Finding the biaxial strain in the (001) plane that gives Ba3ZrTi2O9 (Pmm2) a target density

We want the density of Ba3ZrTi2O9 (Pmm2) to come to 5.640 g/cm³, give or take 0.010 g/cm³, and we look for the biaxial strain in the (001) plane that does this. Each run is a PBE calculation in VASP. Only 0, +1.2, +2.4 and +3.6 % can be chosen as settings for a run.

We start at +1.2 % and obtain 5.809 g/cm³. So far the result is too high. We know that stretching a crystal usually lowers its density, and this tells us which side to move to. The next setting is +2.4 %, and it gives 5.729 g/cm³. Fitting a straight line through the last two results gives about +3.7 %. The next run is at +3.6 %, as close as we can get, and it gives 5.644 g/cm³. That is within the tolerance, and the search ends here.